For Cd5SeS4 (Imm2) we search for the share of Cd replaced by Zn that gives a lattice parameter b of 20.871 Å within 0.080 Å. Each run is a PBE calculation in SIESTA. The setup allows runs at 0, 20, 60, 80 and 100 % and at nothing in between.

At 60 % the result is 20.144 Å.

That is too low, and a single run does not tell us which way to go, so we make a second run at 80 %. It gives 19.903 Å.

The value moved away from the target, so we switch sides and run at 20 %. The result is 20.920 Å.

That is within the tolerance, so the search ends here.

By interpolation between the runs, 20.871 Å exactly corresponds to about 22.5 %.